On the choice of number of layers that gives WS2 (R3m) a desired band gap

The question here is at which number of layers the band gap of WS2 (R3m) reaches 1.200 eV, within 0.040 eV, and calculations with rev-vdW-DF2 in CP2K 2026.2 are used to answer it. It should be kept in mind that the available settings are restricted to 1, 2, 3 and 4 layers, and no calculation can be performed between or beyond them.

At 1 layer, the starting point, the result is 1.892 eV.

The search began at an end of the available settings, where the result proved too high. With every remaining option on the opposite side, the natural next step was 2 layers, and it produced 1.429 eV.

The last step went the right way but not far enough, so the next run goes further, to 4 layers. It gives 1.121 eV.

The target is now bounded by the results at 2 layers and 4 layers. A run at 3 layers, which lies between the two, gives 1.216 eV.

With this value inside the tolerance, the search comes to an end.